The target is a formation energy of −1.176 eV/atom for Li2MgSnS4 (Pc), within 0.007 eV/atom, and the variable to adjust is the share of S replaced by Se. Each run was a calculation with r2SCAN in GPAW. Only a fixed set of settings was available for the calculations, namely 0, 12.5, 50, 75 and 100 %, so the answer has to be one of these.

I started at 12.5 %, which gives −1.225 eV/atom. The result is too low, and a second point is needed to know which way to go. At 75 % the value is −1.140 eV/atom. A straight line through the last two runs reaches the target at about 49 %. The nearest available setting is 50 %, which gives −1.174 eV/atom. This is close enough to −1.176 eV/atom to meet the tolerance, and so the search ended.